The biaxial strain in the (111) plane at which KNbH3 (cubic perovskite) has a density of 3.661 g/cm³ (tolerance 0.010 g/cm³) is determined from a series of PBE calculations with Quantum ESPRESSO 7.5. Calculations are available only at -2, -1, 0, +1 and +2 %.

The search begins at +2 % with a result of 3.455 g/cm³. The result is too low. The next setting, 0 %, was taken on the side indicated by the fact that stretching a crystal usually lowers its density. It gave 3.559 g/cm³. The straight line through the previous two results meets the target at roughly −2.0 %, so the next run is at −2 %, the closest setting available. It gives 3.666 g/cm³. This satisfies the tolerance for the target value 3.661 g/cm³, and the search ends after three runs.